My goal was to find, among 10 crystals of space group Pm-3m that contain oxygen, one whose Young's modulus comes to 228.8 GPa within 6.0 GPa. I ran rigid-ion Morse calculations in LAMMPS for one candidate at a time.

I already had the volume per atom of every candidate from previous calculations, listed below.

```
candidate	volume per atom (Å³)
MgNi3O4	9.273
Sr3MgO4	15.635
Ba7CaSn8O24	13.902
BaMg3O4	13.315
ZnNi3O4	9.159
SrMg3O4	11.977
Ca3ZnO4	12.810
CaZn3O4	10.612
Sr3ZnO4	15.646
Ba7CaZr8O24	14.680
```

From what we already know about crystals of space group Pm-3m that contain oxygen, a lower Young's modulus usually comes with a larger volume per atom. That guided the next pick. For BaMg3O4, my first calculation, I got 136.2 GPa. Too low. Next I took CaZn3O4, whose volume per atom is smaller (10.612 Å³), and got 224.7 GPa. That makes this the crystal I was after, matching 228.8 GPa closely enough.